Using GPAW 26.7.0 with LDA, 11 crystals that contain tellurium are screened one at a time for a minimum direct gap of 1.400 eV, within 0.050 eV. Prior to the calculations, each structure was relaxed with PBEsol.

Known values of mean atomic mass for all candidates are given in the following table.

```
candidate          mean atomic mass (u)
Na2TeO4 (Cmcm)                     33.9
Zn5Te4Se (I-4)                     91.6
Zn3Te2S (I-4m2)                    80.6
Zn2TeSe (P2)                       84.3
Pb4TeSe3 (C2/m)                   149.2
Zn3CdTe4 (P-4m2)                  102.4
Cd6TeSe3S2 (P31m)                  91.9
GaAgTe2 (I-42d)                   108.2
Zn3CdTe4 (P-43m)                  102.4
GaInHgTe4 (I-4)                   127.9
Cd3Te2S (I-4m2)                   104.1
```

As earlier results for crystals that contain tellurium show, a higher mean atomic mass usually means a smaller minimum direct gap. Candidates are chosen with this in mind. Zn3CdTe4 (P-43m) was calculated first and gives 0.878 eV. Too low. Moving to a lower mean atomic mass, the next candidate is Zn3Te2S (80.6 u), which gives 0.918 eV. Since the result falls short, Na2TeO4 is chosen for its lower mean atomic mass of 33.9 u. Result: 2.114 eV. After three runs, the search ends without a candidate. The guiding rule and the data collected place the required mean atomic mass between 33.9 u and 80.6 u, and no remaining untried candidate lies there. Closest result: Zn3Te2S, with 0.918 eV.